The question is at which pressure the product of resistivity and mean free path of Pd (fcc) reaches 3.98 ×10⁻¹⁶ Ω m², within 0.01 ×10⁻¹⁶ Ω m². This can be answered with calculations using PBEsol in VASP. The set of settings is fixed at 0, 2.5, 5 and 7.5 GPa, and runs outside that set are not possible.

A first run at 2.5 GPa comes out at 4.02 ×10⁻¹⁶ Ω m².

Since the result is too high and a single run cannot tell the direction, I checked 5 GPa as well. The result there is 3.98 ×10⁻¹⁶ Ω m². That counts as a match for the target, and the search is finished after two runs.